Here I determine the biaxial strain in the (111) plane at which LaAlO3 (cubic perovskite) reaches a density of 6.51 g/cm³, within 0.02 g/cm³, by calculation with PBEsol in the unnamed code. Runs are only possible at -2, -1, 0, +1 and +2 %.

A first run at -1 % yields 6.72 g/cm³.

+1 % is the next setting I try, because the value is too high and stretching a crystal usually lowers its density. It yields 6.52 g/cm³. I am now within the tolerance of the target and stop after two runs.